### Finding the biaxial strain in the (001) plane at which SiO2 (C2) attains a chosen mean nearest-neighbour distance

At what biaxial strain in the (001) plane does SiO2 (C2) reach a mean nearest-neighbour distance of 1.5933 Å, within 0.0005 Å? I addressed this with a series of BKS calculations in LAMMPS. Calculations can be carried out only at the following settings: -1.5, -0.75, 0, +0.75 and +1.5 %.

My first run used 0 % and gave a value of 1.5977 Å. It is known that stretching a crystal usually moves its atoms apart. As my value so far was too high, I moved to -0.75 %, where the calculation gave 1.5953 Å. The last two runs, joined by a straight line, point to about -1.38 %. At -1.5 %, the closest available setting, I obtained 1.5930 Å. This lies within the tolerance around the target of 1.5933 Å, so I ended the search after three runs.